AuSn (NiAs type): finding the biaxial strain in the (10-10) plane that gives a chosen volume per atom

We want to find the biaxial strain in the (10-10) plane at which AuSn (NiAs type) has a volume per atom of 22.94 Å³, allowing a tolerance of 0.02 Å³. The calculations use PBEsol in VASP. We were able to run the calculations at 0, +1, +2 and +3 %, and at no other settings.

We begin at +1 %, which yields 22.63 Å³. With the value too low, the choice of the next setting follows from the fact that stretching a crystal usually gives it more volume. Accordingly, +2 % is tried next, and it yields 22.76 Å³. From a straight line through the latest two values, the target falls at roughly +3.4 %. Running the nearest setting, +3 %, gives 22.94 Å³. This lies within the tolerance, which completes the search.